Which of 11 films that contain nitrogen has an ionisation energy of 4.88 eV, within 0.09 eV? To answer this, the candidates are calculated one at a time with PBEsol in Quantum ESPRESSO 7.5. The table below lists the mean nearest-neighbour distance of each candidate. These values come from earlier calculations.

| candidate | crystal structure | film | mean nearest-neighbour distance (Å) |
|---|---|---|---|
| ScAlN2(11-20) | P3m1 | 8.3 Å | 1.9011 |
| Y2ScInN4(11-20) | R3m | 5.0 Å | 2.1449 |
| GaInSbN(11-20) | P3m1 | 7.7 Å | 2.1329 |
| Sr4CoCuN4(100) | C2/m | 6.2 Å | 2.0924 |
| InN(10-10) | – | 12 Å, In at the surface | 2.1043 |
| Sc3Al2N5(100) | C2/m | 13.2 Å | 2.0276 |
| GaInN2(010) | Pmc2_1 | 5.8 Å | 1.9525 |
| Sr2IN(11-20) | R-3m | 4.0 Å | 2.6145 |
| Sr3AlN3(0001) | P6_3/m | 5.3 Å | 2.1493 |
| Sc2AlIn3N6(010) | – | 10 Å, N at the surface | 2.1196 |
| CdSiN2(11-20) | R3m | 7.8 Å | 1.8194 |

Earlier work on films that contain nitrogen gives a rule. A larger mean nearest-neighbour distance mostly means a lower ionisation energy. The search follows this rule. The first calculation is for Sc2AlIn3N6(010). Its ionisation energy is 4.00 eV. This falls short of the target. The next crystal, GaInN2(010), has a smaller mean nearest-neighbour distance of 1.9525 Å. Its result is 5.26 eV. By a linear estimate, the target needs a mean nearest-neighbour distance of about 2.0029 Å. Among the remaining crystals, Sc3Al2N5(100) is closest (2.0276 Å). It gives 4.07 eV. No crystal met the target. The search rule and the computed values together suggest a mean nearest-neighbour distance of 1.9525 Å to 2.0276 Å. Every untried candidate lies outside this range. In total, three runs were made. The closest result was 5.26 eV, obtained for GaInN2(010).